Finding the biaxial strain in the (0001) plane that gives CdTe (wurtzite) the density we want

Here we're looking for the biaxial strain in the (0001) plane that gives CdTe (wurtzite) a density of 5.713 g/cm³, within 0.010 g/cm³. The calculations are done with PBE in VASP 6.6.1. The runs are limited to -3, -2, -1 and 0 %, with nothing in between.

The first run, at -2 %, gives 5.634 g/cm³.

We know that stretching a crystal usually lowers its density. With the current value too low, the sensible next step is -3 %, and that gives 5.709 g/cm³.

This is close enough to 5.713 g/cm³, within the tolerance, so the search is done after two runs.